# Which of the crystals that contain bismuth has the wanted effective electron mass

Which of these 10 crystals that contain bismuth reaches an effective electron mass of 1.522 mₑ, to within 0.040 mₑ? Candidates were calculated one by one, PBEsol in VASP 6.6.1. Geometries come from an earlier relaxation with PBE.

Each candidate already has a calculated band gap from earlier work. These are the values:

| candidate | band gap (eV) |
|---|---|
| GaIn2BiO6 (R3) | 1.96 |
| Al6BiSb5 (P-4m2) | 0.89 |
| AlBiSe3 (R3c) | 0.98 |
| CsRbTl2Bi4O8 (C2) | 2.13 |
| Ca2TaBiO6 (I4/m) | 2.46 |
| LaAl2BiO6 (P4_2/mcm) | 2.68 |
| Sc3BiO6 (R3) | 3.02 |
| NaBiO2 (P2_1/m) | 1.41 |
| NaZr2BiO6 (C2/m) | 3.22 |
| KBiO2 (R-3m) | 0.86 |

In crystals that contain bismuth, the band gap and effective electron mass have mostly moved together in earlier results: a larger band gap, a larger effective electron mass. That is used to pick the next candidate.

The calculated effective electron mass of CsRbTl2Bi4O8, the first candidate, is 0.697 mₑ. Below target, so the next candidate has a larger band gap: NaZr2BiO6 at 3.22 eV. It gives 1.542 mₑ. This crystal meets the target within the tolerance. Total: two runs.